Among 10 crystals of space group P4/mmm that contain molybdenum, I looked for one with an elastic constant C33 of 262.02 GPa, within 10.00 GPa. I calculated the elastic constant C33 with PET-MAD-S 1.6 in UPET, one candidate at a time. Earlier calculations give the formation energy for all candidates. I list them below.

| candidate | formation energy (eV/atom) |
|---|---|
| TaMoC2 | -0.31 |
| TiRu2Mo | -0.32 |
| AlMo3 | -0.04 |
| NbMoN2 | -0.63 |
| NbPtMo2 | -0.15 |
| VMoC2 | -0.23 |
| PtRhMo6 | 0.04 |
| Cu2RuMo | 0.34 |
| NbMo5 | -0.04 |
| NbMoC2 | -0.28 |

Among crystals of space group P4/mmm that contain molybdenum, the earlier calculations mostly pair a higher formation energy with a lower elastic constant C33. I applied this rule only to crystals of space group P4/mmm that contain molybdenum when choosing the next candidate. The search began with Cu2RuMo, which gave an elastic constant C33 of 199.66 GPa. That is too low, so I moved to a crystal with a lower formation energy: PtRhMo6, at 0.04 eV/atom. It gave 255.19 GPa. That matches the target of 262.02 GPa within the tolerance, which makes this crystal the one sought. The search took two runs.